## Screening crystals of the CsCl type that contain platinum for a given density of states near the Fermi level

Which of 8 crystals of the CsCl type that contain platinum has a density of states near the Fermi level of 0.322 states/eV per atom, within 0.040 states/eV per atom? I calculate the density of states near the Fermi level one candidate at a time with r2SCAN in the unnamed code.

Known values of the mean atomic mass for the candidates:

```
candidate,mean atomic mass (u)
AlPt,111.0
ScPt,120.0
NiPt,126.9
FePt,125.5
VPt,123.0
AuPt,196.0
MnPt,125.0
PtRu,148.1
```

Among crystals of the CsCl type that contain platinum, a higher mean atomic mass has mostly gone with a higher density of states near the Fermi level in earlier results. This guides which candidate I try next.

1. First, AuPt: 0.681 states/eV per atom.
2. Too high. I pick PtRu, with a lower mean atomic mass of 148.1 u, and get 1.338 states/eV per atom.
3. PtRu moved the result further from the target, so the mean atomic mass alone is not a reliable guide. Since the value was too high, the next candidate needed a lower mean atomic mass. AlPt, at 111.0 u, was run and gave 0.316 states/eV per atom.

This crystal meets the target, which ends the search after three runs.